At which biaxial strain in the (0001) plane does the mean nearest-neighbour distance of LiGaGe (P6_3mc) come to 2.63 Å, within 0.01 Å? The search answers this with PBEsol calculations in VASP. Calculations are available only at -2, -1, 0, +1 and +2 %.

The starting point is +1 %. There the value is 2.61 Å. A result that is too low calls for a change of setting. The change is chosen because stretching a crystal usually moves its atoms apart. +2 % is taken next. It yields 2.63 Å. The tolerance is met. The search took two runs in total.